Screening crystals of space group P3m1 for a specified minimum optical phonon frequency

The aim here is to identify, among 8 crystals of space group P3m1, a crystal whose minimum optical phonon frequency equals 119 cm⁻¹ within 3 cm⁻¹. Candidates are calculated one after another with RPBE in VASP.

The candidates, together with their mean nearest-neighbour distances from earlier calculations, are listed below.

| candidate | mean nearest-neighbour distance (Å) |
|---|---|
| Zn2SeS | 2.4224 |
| HgPbSe2 | 2.8265 |
| MgSiN2 | 1.8025 |
| Zn2TeSe | 2.5717 |
| ZnHgSe2 | 2.5831 |
| MgSiSbN | 2.0676 |
| SiGeSn2 | 2.6759 |
| AlInAsP | 2.5212 |

The choice is guided by a trend in earlier results for crystals of space group P3m1: those with a larger mean nearest-neighbour distance mostly show a lower minimum optical phonon frequency.

The first candidate is ZnHgSe2, for which the minimum optical phonon frequency comes out as 35 cm⁻¹. To raise the result, the search moves to a smaller mean nearest-neighbour distance, selecting MgSiSbN (2.0676 Å). The value obtained is 117 cm⁻¹. With this value, the crystal meets the target of 119 cm⁻¹ and the search is complete after two runs.